**A wanted strain normal to the plane for MgZnO2 (R-3m) by adjusting the biaxial strain in the (0001) plane**

Calculations with PBE in VASP are used to find the biaxial strain in the (0001) plane at which the strain normal to the plane of MgZnO2 (R-3m) equals 0.4 % within 0.1 %. Only the settings -1.5, -0.75, +0.75 and +1.5 % are available for calculation, and no values in between can be run.

The first run, at +1.5 %, gives -0.9 %. It is known that a crystal that is stretched in a plane usually gets thinner across it. Because the current value is too low, the next run used -0.75 % and obtained 0.4 %. That result is within the tolerance, and the search stops after two runs.